The task is to find the biaxial strain in the (001) plane at which Zr2Br3Cl5 (P1) has a mean nearest-neighbour distance of 2.4376 Å, within 0.0005 Å. The calculations use PBE+D3(BJ) in VASP. Runs are possible only at -2, -1, 0, +1 and +2 %.

The first run, at +1 %, gives 2.4459 Å. So far the value is too high. It is known that stretching a crystal usually moves its atoms apart. This points to -1 % as the next setting. The result is 2.4405 Å. Joined by a straight line, the last two runs reach the target at about -2.1 %. So the next run is at -2 %, the nearest setting available. It gives 2.4376 Å. The result is close enough to the target. No further runs are needed.